The target is a density of 5.737 g/cm³ for Sn7C (P-43m), with a tolerance of 0.009 g/cm³. The setting to be varied is the biaxial strain in the (001) plane. All runs use PET-OMat-S in UPET. Runs are possible at -4.5, -3, -1.5 and 0 %, and at no other setting.

The first run, at 0 %, gives 5.668 g/cm³. So far the result is too low. It is known that stretching a crystal usually lowers its density. The search therefore moves to −3 %. The value there is 5.791 g/cm³.

On a linear estimate, the target lies at about −1.7 %. The nearest setting we can use is −1.5 %. There the value is 5.736 g/cm³. The run at −1.5 % gives 5.736 g/cm³, which meets the target of 5.737 g/cm³. This required three runs.